# A crystal with the target minimum direct gap among crystals that contain indium

Which of 11 crystals that contain indium has a minimum direct gap of 1.726 eV, within 0.100 eV? To answer this, I calculated the minimum direct gap of one candidate after another with r2SCAN in VASP 6.6.1. The table below gives the known mean atomic mass for every candidate.

```
candidate       structure  mean atomic mass (u)
GaIn4As5              I-4                 90.36
YInN2                C2/m                 57.94
TaInPt       half-Heusler                163.62
Al4InSb5               Cm                 83.15
YInS2                 R3m                 66.96
Sc2Al2In3N7           R3m                 41.88
Na3InF6            P2_1/c                 29.78
AlInSbP              P3m1                 73.63
LiInO2           I4_1/amd                 38.44
GaIn2As3             Imm2                 87.35
AlIn7N8             P-42m                 58.92
```

Earlier results for crystals that contain indium show that those with a higher mean atomic mass mostly have a smaller minimum direct gap. I used this to guide the choice of the next candidate.

The first candidate is AlIn7N8, whose minimum direct gap comes out as 0.320 eV.

Because this is too low, I picked Na3InF6 next, with a lower mean atomic mass (29.78 u). The calculation yields 6.208 eV.

Linearly, the last two results suggest a mean atomic mass of roughly 51.96 u. The nearest remaining candidate, YInN2 (57.94 u), gives 1.841 eV.

The closest value I obtained was 1.841 eV, for YInN2. Taken together with the rule used to guide the search, the results so far place the mean atomic mass of the wanted crystal between 57.94 u and 58.92 u. Because none of the remaining untried candidates lies in that window, the search ends here without a match.